At what shear strain between [100] and [001] is the Fermi velocity of TiCu (P4/nmm) equal to 3.93 ×10⁵ m/s, within 0.01 ×10⁵ m/s? PBEsol calculations in SIESTA give the answer. Calculations can be done at 0, +1.5, +3 and +4.5 % and at no other setting.

The search starts at 0 %, with a result of 3.99 ×10⁵ m/s. Starting at the extreme setting left a value that is too high. Every remaining setting lies on one side. The next run uses +3 % and gives 3.93 ×10⁵ m/s. This meets the target of 3.93 ×10⁵ m/s within the tolerance, and the search ends after two runs.